Candidates for a given formation energy among crystals that contain aluminium

It is to be found which of 14 crystals that contain aluminium reaches a formation energy of -0.6263 eV/atom to within 0.0900 eV/atom. For this, PBE calculations in CP2K 2026.2 are run on one candidate at a time. Below, the candidates are listed together with their volume per atom, known from earlier calculations.

| candidate | volume per atom (Å³) |
|---|---|
| AlB3P2N2 (P3m1) | 10.268 |
| Y2ScAlO6 (P4/mmm) | 11.588 |
| Al3Sb3As4P2 (Cm) | 25.003 |
| AlGaS3 (Cm) | 19.535 |
| Al2GaInN4 (P-42m) | 12.225 |
| AlIn3As3P (Pm) | 27.292 |
| AlSbP2 (R3m) | 26.855 |
| Al2GaInO6 (R3) | 10.197 |
| AlCdNiCu (F-43m) | 14.447 |
| AlGaIn3Sb5 (Pm) | 34.185 |
| AlIn3Sb2As2 (Cmm2) | 31.524 |
| AlBPN (P3m1) | 11.618 |
| TiAl2Ni3 (P-3m1) | 12.604 |
| ZnAlGa (P4mm) | 17.864 |

Among crystals that contain aluminium, a larger volume per atom has mostly been found together with a higher formation energy in earlier results. The choice of the next candidate is guided by this.

A first calculation was made for AlCdNiCu, giving 0.0438 eV/atom.

The last result lies above the target, which points to a crystal with a smaller volume per atom. Al2GaInO6, at 10.197 Å³, produces -2.2609 eV/atom.

From a straight line through the last two points, the target is expected at a volume per atom of about 13.211 Å³. The run was made for TiAl2Ni3, whose volume per atom of 12.604 Å³ is closest, giving -0.6289 eV/atom.

The result matches the target, -0.6263 eV/atom, and this crystal is accepted. The search is completed after three runs.